Here is how I looked for the biaxial strain in the (001) plane that brings the mean nearest-neighbour distance of Ta5NbSb2 (P-4m2) to 2.6636 Å, within 0.0020 Å. All runs used PET-OMAD-S in UPET 0.3.1. The setup allows runs at -2, -1, 0, +1 and +2 %, but not at any other setting.

I started at 0 %, which gave 2.6905 Å.

With the current value too high, and given that stretching a crystal usually moves its atoms apart, the sensible next step was -2 %. It produced 2.6630 Å.

That was close enough, so the search ended after two runs.